Reaching a set density in WSi2 (I4/mmm) by varying the pressure

Goal: find the pressure at which WSi2 (I4/mmm) has a density of 9.95 g/cm³ (±0.01 g/cm³). All runs used CHGNet 0.3.0 in the chgnet package. Runs are only available at 0, 1.5, 3, 4.5 and 6 GPa.

A first run at 0 GPa gives 9.75 g/cm³.

Pressure raises the density. With the current value too low, that points to 1.5 GPa, and the run there gives 9.83 g/cm³.

Not far enough yet. Going further, to 3 GPa, gives 9.88 g/cm³.

A linear estimate from the last two runs points to about 5.1 GPa, so I ran the nearest setting, 4.5 GPa: 9.95 g/cm³.

Close enough to 9.95 g/cm³, so that ends the search after four runs.